Using SevenNet-0 in SevenNet 0.13.0, we will search for the biaxial strain in the (0001) plane at which the volume per atom of Mg2SiSnO6 (R3) comes to 10.808 Å³, allowing a deviation of 0.030 Å³. Keep in mind that runs can only be done at the following settings: -1.5, 0, +1.5 and +3 %.

To begin, a run at 0 % yields 10.364 Å³. So far the value is too low. Since stretching a crystal usually gives it more volume, the next setting should lie on the side this points to, so we try +3 %. It gives 10.795 Å³. That is within the tolerance of the target, so the search is finished.